### Matching a target electron affinity among films that contain potassium

Which of 10 films that contain potassium had an electron affinity of 2.322 eV, to within 0.200 eV, was determined by calculating one candidate at a time with HSE06@PBE in GPAW. The crystal structures had been relaxed beforehand with PBE.

Earlier calculations had already given the band gap of every candidate. These values were as follows.

```
candidate        crystal structure                     film  band gap (eV)
K2NaCl3(11-20)               P-3m1                    8.6 Å          5.634
K2PdC2(11-20)                P-3m1                   10.4 Å          2.144
KMgSb(100)                  P4/nmm                   19.4 Å          1.586
K3Ag2F5(001)                     –  14 Å, Ag at the surface          3.605
KNa2AuO2(001)                 Pnnm                    4.0 Å          2.635
KBiO3(11-20)                  R-3c                    6.0 Å          1.267
K4Na2Te3(110)                    –    8 Å, K at the surface          2.455
KAlMo2O8(10-10)              P-3m1                    9.7 Å          2.127
KClO3(100)                    Pnma                    6.9 Å          6.929
K2SiF6(110)                  Fm-3m                   11.7 Å          8.854
```

The choice of candidates followed earlier results for films that contain potassium, in which a larger band gap mostly came with a smaller electron affinity.

K4Na2Te3(110) was calculated first and gave 1.602 eV. Since the value was below the target, the search moved to a smaller band gap with KMgSb(100), at 1.586 eV, which gave 2.408 eV. With this result, the crystal that had been sought was found after two runs.